This section describes a search among 9 crystals of space group P3m1 that contain nitrogen for a band gap of 0.88 eV, allowing 0.10 eV. Candidates are calculated one at a time with LDA in ABINIT 10.8.3. The crystal structures used here had been relaxed beforehand with PBE.

The table below gives the mean atomic mass of each candidate, which is known beforehand.

| candidate | mean atomic mass (u) |
|---|---|
| Ni2BrN | 52.82 |
| YScAlN3 | 33.81 |
| Ta2NbCN2 | 82.47 |
| YScInN3 | 48.45 |
| InBN2 | 38.41 |
| AlBN2 | 16.45 |
| NbMoN2 | 54.22 |
| GaAlN2 | 31.18 |
| YScGaN3 | 40.93 |

Among crystals of space group P3m1 that contain nitrogen, a higher mean atomic mass mostly goes with a smaller band gap, as earlier results show. This tells us which candidates to try first. For Ni2BrN, the first candidate, the calculation yields 0.00 eV. The result lies below the target, and we therefore turn to a crystal with a lower mean atomic mass: YScGaN3, whose mean atomic mass is 40.93 u. It gives 0.76 eV. If the value changed linearly with the mean atomic mass, the target would lie at about 39.05 u. Of the candidates still open, InBN2 (38.41 u) is the closest, and it gives 0.84 eV. Since the result falls within the tolerance, the search ends with this crystal.